We are looking among 14 crystals of space group P-43m for one with a band gap of 1.213 eV, give or take 0.200 eV. Each candidate is calculated separately with G0W0@PBEsol in VASP. The crystal structures were relaxed beforehand with PBEsol, a different method from the one used here.

Here is the mean atomic mass of every candidate, which we know beforehand.

```
candidate    mean atomic mass (u)
Zr3SiO8                        36
Zr3TiO8                        37
GaAl3N4                        26
Na3CaYSe4                      57
Zn3CdO4                        47
Ga4As3P                        67
Hf3TiNi4Si4                    78
Ga4AsP3                        56
Mg3CdS4                        39
Al3GaP4                        34
VCu3Se4                        70
NaLi7Se4                       32
Zr3HfO8                        48
Ge3C5                          35
```

We can use what is known for crystals of space group P-43m. In earlier results, those with a higher mean atomic mass mostly had a smaller band gap, so that is how we pick.

Starting with Na3CaYSe4, we get 3.882 eV. Too high. We move to a higher mean atomic mass and take Hf3TiNi4Si4, with 78 u, which gives 1.128 eV. That matches the target 1.213 eV within the tolerance, so this is the crystal we wanted.